Which strain along [11-20] under uniaxial stress gives FeNi3 (R-3m) the uniaxial stress we want?

I want the uniaxial stress of FeNi3 (R-3m) to come to -6.075 GPa, within 0.500 GPa, and I search for the strain along [11-20] under uniaxial stress that achieves this with PBEsol calculations in VASP 6.6.1. I can only run the calculations at -2, -1, +1 and +2 %, so the answer must be picked from these settings.

My first run, at +1 %, gives 2.385 GPa.

With the value too high, I look at what we know: more stretching needs more tensile stress. This points me to -2 %, and that run gives -5.886 GPa. Close enough: the search finishes here, after two runs in total.